The question is at which pressure the mean nearest-neighbour distance of TaInAg2O5 (P4mm) reaches 2.071 Å, within 0.002 Å. Calculations with PBE in VASP 6.6.1 answer it. The permitted settings are 0, 5, 10 and 15 GPa. Runs at other settings are not possible.

Starting at 5 GPa gives a value of 2.096 Å. The value so far is too high. It is known that pressure usually brings the atoms closer together. The next setting is chosen on the side this points to. That setting is 15 GPa. It gives 2.071 Å. This lies within the tolerance, and the search ends.